# Band gap among crystals that contain lutetium

Which of 8 crystals that contain lutetium has a band gap of 0.9 eV, within 0.1 eV? Candidates are calculated one by one with TASK in VASP. Before this step, each structure was relaxed with r2SCAN.

Mean atomic mass is already known for all candidates:

| candidate | structure | mean atomic mass (u) |
|---|---|---|
| LuYV2O8 | I-4 | 41 |
| LuScC3N6 | Cm | 31 |
| NaLi2Lu3Rh3Sb3 | Imm2 | 103 |
| LiLuRhSb | F-43m | 102 |
| LuTa3O9 | Pnma | 66 |
| LuPO4 | I4_1/amd | 45 |
| Na2LiLu3Rh3Sb3 | Imm2 | 104 |
| NaLuRhSb | F-43m | 106 |

The choice follows a trend seen before in crystals that contain lutetium. A higher mean atomic mass there mostly means a smaller band gap.

Na2LiLu3Rh3Sb3 is run first and gives 0.6 eV. The result is below target, so LiLuRhSb, with a lower mean atomic mass of 102 u, is next. It gives 0.9 eV. This crystal meets the target within tolerance. The search stops here.